## Finding the biaxial strain in the (0001) plane at which GaInSbP (P3m1) reaches a set in-plane stress

The task is to find the biaxial strain in the (0001) plane at which GaInSbP (P3m1) has an in-plane stress of 2.838 GPa, to within 0.300 GPa. I use PBEsol in VASP 6.6.1 for the runs. In this workflow I am limited to the settings -2.4, -1.2, +1.2 and +2.4 %.

I start at -1.2 %, which gives -1.658 GPa. At this point the result was too low. It is known that more stretching needs more tensile stress, so the next run used +1.2 % and gave 1.518 GPa. Drawing a straight line through the last two points, I expect the target at about +2.2 %. The run at +2.4 %, the nearest setting, gives 2.893 GPa. That is within the tolerance, so the search stops here.

The table below lists every run described above, in the order I made them.

| strain (%) | in-plane stress (GPa) |
|---|---|
| -1.2 | -1.658 |
| 1.2 | 1.518 |
| 2.4 | 2.893 |